Among 10 crystals that contain copper, one with a density of 9.12 g/cm³ ± 0.10 g/cm³ is to be found. EAM calculations in LAMMPS are made for one candidate at a time. Known values of mean atomic mass for all candidates are given in the following table.

```
candidate  structure  mean atomic mass (u)
TaCu6W         P-6m2                 93.26
CoCuAg2      Heusler                 84.55
Co2Cu2Ag        C2/m                 70.57
CoCu3           R-3m                 62.39
Al4Cu           Immm                 34.29
CoNiCu2         P4mm                 61.18
CoCu5           C2/m                 62.78
CuAg            Pmma                 85.71
AlCu2Pt        I-4m2                 87.29
NiCu3          Fm-3m                 62.33
```

Earlier results for crystals that contain copper show that those with a higher mean atomic mass mostly have a higher density. This was used to guide the choice of candidates.

The search is started with CuAg. Its density is found to be 9.72 g/cm³. Too high a value is found, so the search moves to a lower mean atomic mass. For CoCuAg2, with 84.55 u, 9.69 g/cm³ is obtained. With the result above the target, Co2Cu2Ag is calculated next, as its mean atomic mass of 70.57 u is lower. This yields 9.11 g/cm³. Since the result lies within the tolerance of the target, the search among the crystals is ended here, after three runs.